### Searching among crystals of space group Cm for a chosen band gap

Here 12 crystals of space group Cm are screened for a band gap of 0.866 eV, within 0.100 eV. The band gap of each candidate is computed separately with r2SCAN in GPAW. The crystal structures had been relaxed with PBEsol before these calculations.

The table below gives the known mean atomic mass for every candidate.

```
candidate    mean atomic mass (u)
YAl2Ga4InN8                  40.5
CsPTeH2O3                    42.7
Si5SnPbC5                    43.9
GaAlP2                       39.7
Sc5AlN6                      28.0
Cd6Te5Se                    116.0
NaPTeH2O3                    28.9
Hf2SiC3                      70.2
AlWB3                        48.7
Al2GaIn2P5                   50.8
Zn3CdTeSe3                   84.1
Sc2AlInO6                    32.8
```

Among crystals of space group Cm, a higher mean atomic mass mostly goes with a smaller band gap, as earlier results show. The search uses this to choose the next candidate.

1. CsPTeH2O3 is calculated first. The result is 3.146 eV.
2. Since the result lies above the target, a crystal with a higher mean atomic mass is taken next: Zn3CdTeSe3, at 84.1 u, which gives 0.898 eV.

With this result, the target of 0.866 eV is met within the tolerance. The crystal sought has thus been found.